Which of the crystals that contain zinc has the wanted maximum zone-centre phonon frequency without LO shift

The target is a maximum zone-centre phonon frequency without LO shift of 356.42 cm⁻¹, within 7.00 cm⁻¹. The candidates are 12 crystals that contain zinc. They are calculated one after the other with LDA in CP2K. Earlier calculations give the volume per atom for each candidate. The values are listed below.

```
candidate   structure  volume per atom (Å³)
Zn3PbS4          P3m1                  21.4
CaZnO2           Cmmm                  14.6
Cu2ZnSnSe4        I-4                  22.1
Zn5HgS6          P3m1                  19.6
MnZnTe2         P-3m1                  22.5
Zn2TeSe         I-42d                  24.5
Zn2CdHgS4        P3m1                  21.5
HgZnTe2          P3m1                  30.5
MgZnTe2           R3m                  30.1
Zn2SeS           P3m1                  20.2
Zn3CdS4          P3m1                  20.0
Zn2PBr          P-6m2                  21.1
```

For crystals that contain zinc, volume per atom and maximum zone-centre phonon frequency without LO shift mostly move in opposite directions in earlier results. A larger volume per atom thus points to a lower maximum zone-centre phonon frequency without LO shift. This rule is limited to crystals that contain zinc.

The first candidate is HgZnTe2. Its maximum zone-centre phonon frequency without LO shift comes out at 180.75 cm⁻¹. Below target. We move to a smaller volume per atom and calculate MnZnTe2, at 22.5 Å³. This gives 165.57 cm⁻¹. With MnZnTe2, the value went the wrong way. The volume per atom alone does not decide the outcome. We go on. Since the result is too low, the next choice is CaZnO2, with a smaller volume per atom of 14.6 Å³. The calculation gives 587.10 cm⁻¹. A straight line through the last two results puts the target at a volume per atom of about 18.9 Å³. Of the remaining candidates, Zn5HgS6 comes nearest, at 19.6 Å³. It gives 354.28 cm⁻¹. This is within the tolerance. The search is complete.